Adjusting biaxial strain in the (11-20) plane to reach a target volume per atom in NaMg14Nb (P-6m2)

Calculations with PET-OMAD-S in UPET are used to find at which biaxial strain in the (11-20) plane the volume per atom of NaMg14Nb (P-6m2) equals 21.78 Å³, within 0.09 Å³. Calculations are available only at -1.5, 0, +1.5 and +3 %.

The search begins at 0 %, which gives 21.99 Å³.

The value found up to this point is too high. Stretching a crystal usually gives it more volume, so the search moves to -1.5 %, where the result is 21.55 Å³.

The search ends without a match. Between -1.5 % and 0 %, two adjacent settings, the result crosses the target of 21.78 Å³, although neither comes within the tolerance. Of the two, 0 % comes closest with 21.99 Å³. Interpolating linearly gives a setting of about -0.7 %.